The film height of CdI2 (single layer) was calculated with ABINIT 10.8.3 at the PBEsol level for several values of the biaxial strain in its plane, until a value of 3.353 Å was reached within 0.004 Å. Only the settings 0, +0.75, +1.5 and +2.25 % could be sampled in the calculations.

The first calculation, performed at 0 %, yielded 3.410 Å. The first run sat at the edge of the available settings and exceeded the target. The search therefore moved inward to +0.75 %, where the result was 3.381 Å. A linear estimate from the previous two runs suggests +1.47 %. Accordingly, +1.5 % was chosen as the nearest available setting, yielding 3.353 Å. The deviation from the target of 3.353 Å is smaller than the tolerance, and the search was stopped at this point.